Search for the share of K replaced by Na that brings the volume per atom of K2Se (antifluorite) to 38.46 Å³, within 0.60 Å³. The values are calculated with PBE in VASP. The calculations can be done at 0, 25, 50, 75 and 100 % and at no other setting.

The search begins at 50 %, with a result of 33.10 Å³.
This is too low. One run does not show the direction. A second run at 100 % gives 26.71 Å³.
The last two runs define a straight line. It hits the target near 8 %. The run at 0 %, the nearest setting, gives 38.82 Å³.
This lies within the tolerance. The search ends.